### The pressure at which HgBiO2 (P4mm) reaches a target density

The aim was to find the pressure that brings the density of HgBiO2 (P4mm) to 10.103 g/cm³, within 0.100 g/cm³. The calculations used PBE in Quantum ESPRESSO. Calculations are available only at 0, 2, 4 and 8 GPa.

At 0 GPa, the first calculation gave 9.281 g/cm³. So far the result is too low. It is known that pressure raises the density. The search therefore moves to 2 GPa. There the value is 10.098 g/cm³. This lies within the tolerance of the target value. No further runs are needed.